### Candidates among crystals that contain beryllium for a required bulk modulus

A bulk modulus of 54.69 GPa, within 3.00 GPa, was sought among 14 crystals that contain beryllium by calculating one candidate at a time with PBE in GPAW.

Values of the volume per atom, obtained in earlier calculations, are available for all candidates and are listed below.

```json
[
  {"candidate": "BeCd2Te2Se (P3m1)", "volume per atom (Å³)": 29.157},
  {"candidate": "ZnBe5 (P6/mmm)", "volume per atom (Å³)": 9.443},
  {"candidate": "BeSe (wurtzite)", "volume per atom (Å³)": 17.442},
  {"candidate": "BeSe (zinc blende)", "volume per atom (Å³)": 17.446},
  {"candidate": "BeGeAs2 (I-42d)", "volume per atom (Å³)": 20.375},
  {"candidate": "ZnBeCdTe3 (P3m1)", "volume per atom (Å³)": 29.127},
  {"candidate": "BeSnAs2 (R3m)", "volume per atom (Å³)": 22.918},
  {"candidate": "ScBe5 (P6/mmm)", "volume per atom (Å³)": 10.446},
  {"candidate": "BeCd2Se2S (Imm2)", "volume per atom (Å³)": 23.626},
  {"candidate": "BeCd2SeS2 (P3m1)", "volume per atom (Å³)": 23.020},
  {"candidate": "LiBeP (P4/nmm)", "volume per atom (Å³)": 13.104},
  {"candidate": "ZnBeHgTe3 (P3m1)", "volume per atom (Å³)": 29.333},
  {"candidate": "ZnBeS2 (P3m1)", "volume per atom (Å³)": 17.314},
  {"candidate": "MgZnBeTe3 (P3m1)", "volume per atom (Å³)": 28.658}
]
```

For crystals that contain beryllium, earlier results indicate that the bulk modulus is mostly lower where the volume per atom is larger. This was taken into account when the candidates were chosen.

A value of 58.82 GPa was obtained for the first candidate, BeSnAs2.

A crystal with a larger volume per atom was needed after this high value, and BeCd2Se2S, at 23.626 Å³, was calculated, giving 55.58 GPa.

With this, the sought crystal was found after two runs in total.